## Searching crystals that contain iron for a target density

This page follows a search among 8 crystals that contain iron for a density of 6.2 g/cm³, within 0.1 g/cm³. Each candidate gets its own revPBE calculation in SIESTA 5.4.2.

Below, each candidate comes with its known mean atomic mass.

| candidate | structure | mean atomic mass (u) |
|---|---|---|
| FeCoF4 | Cmmm | 31.8 |
| FeNi3 | C2/m | 58.0 |
| FeSi | P2_13 | 42.0 |
| TaNbIn2Fe4 | R-3m | 90.9 |
| FeRuSi4 | R-3m | 44.9 |
| V12FeCoNi2 | Fm-3 | 52.7 |
| CrFeO3 | R32 | 31.2 |
| TiFe | CsCl type | 51.9 |

Earlier results for crystals that contain iron suggest a rule of thumb. If the mean atomic mass is higher, the density is mostly higher as well, and this steers the search.

The first candidate is CrFeO3, and its density comes out as 5.1 g/cm³.

We need a higher result, so we take FeSi, with a higher mean atomic mass of 42.0 u. The calculation gives 6.2 g/cm³.

So this crystal is the one we look for, found after two runs.